The question was at which biaxial strain in the (001) plane the minimum direct gap of Pb2SO5 (C2/m) came to 3.356 eV, within 0.008 eV. This was answered by revPBE calculations in GPAW 26.7.0. The calculations started from structures already relaxed with r2SCAN. The runs were limited to -1, 0, +1 and +2 %. No other settings were possible.

A first calculation at 0 % gave 3.293 eV.

Since the value was too low and one run gave no direction, the next run was placed at +2 %. Result: 3.194 eV.

Fitting a straight line to the last two runs gave about -1.3 %. The closest setting on hand, -1 %, was run next and gave 3.357 eV.

The result lay within the tolerance, so the search stopped there.